Our task is to find, among 10 crystals that contain lead, a crystal whose minimum direct gap is 2.63 eV, within 0.10 eV. Each candidate is calculated in turn with HSE06, using VASP. The atomic positions and cell shapes come from an earlier relaxation with PBEsol.

Each candidate's mean atomic mass is already available. The table below collects these values.

\begin{tabular}{lrr}
\hline
candidate & structure & mean atomic mass (u) \\
\hline
PbBrF & P4/nmm & 102.0 \\
TlPbI3 & Cmcm & 158.5 \\
Pb4SeS3 & R-3m & 125.5 \\
SnPb4S5 & R-3m & 110.8 \\
PbSbAsO6 & P312 & 55.5 \\
ZrTiPb2O6 & Amm2 & 64.9 \\
Pb5TeSe4 & C2/m & 147.9 \\
ZrPb2O6 & P-3m1 & 66.8 \\
ZnPbTeS & R3m & 108.1 \\
ZrTi2Pb3O9 & Pm & 63.5 \\
\hline
\end{tabular}

We let earlier results for crystals that contain lead guide the choice. In those, a higher mean atomic mass mostly came with a smaller minimum direct gap. First we calculate PbSbAsO6 and find 3.65 eV. The value lies above the target. Moving to a higher mean atomic mass, we calculate ZrPb2O6, whose mean atomic mass is 66.8 u, and get 1.43 eV. A linear estimate from the last two results points to a mean atomic mass of about 60.7 u. Of those left, ZrTi2Pb3O9 is nearest at 63.5 u. It gives 3.53 eV. This is too high, so we turn to a crystal with a higher mean atomic mass: ZrTiPb2O6, whose mean atomic mass is 64.9 u. It gives 3.31 eV. After four runs, the search ends without a match. Taken together, the results so far and the rule that guided the search place the wanted crystal at a mean atomic mass between 64.9 u and 66.8 u, yet none of the untried candidates falls in that range. The closest result was that of ZrTiPb2O6, at 3.31 eV.